The transverse speed of sound of GaSb (zinc blende) as a function of share of Ga replaced by In

At which share of Ga replaced by In does the transverse speed of sound of GaSb (zinc blende) come to 1.90 km/s, within 0.02 km/s? We answer this with PBEsol calculations in VASP. Calculations are available only at 0, 25, 50, 75 and 100 %.

Starting at 75 %, we obtain 1.98 km/s. This is above the target, and a single run does not show which way to move, so a second run is made at 25 %. It gives 2.19 km/s. Drawing a straight line through the last two results gives about 94 % for the target. At 100 %, the nearest setting available, the result is 1.89 km/s. The target of 1.90 km/s is thus met within the tolerance, and the search stops here.